Calculations with PBEsol in VASP are used to find the strain along [010] under uniaxial stress at which the transverse strain of WMo3N4 (C2/m) equals 0.764 % to within 0.070 %. No settings other than -3, -1.5, +1.5 and +3 % can be run.

At -1.5 %, the first calculation yields 0.374 %.

Status: the value is too low. It is known that a crystal that is stretched in one direction usually shrinks across it. Setting -3 % lies on the side this indicates, and its result is 0.767 %.

The search ends here, since the result is close enough to the target. Total: two runs.

From the runs, the setting for exactly 0.764 % is estimated by interpolation at about -2.99 %.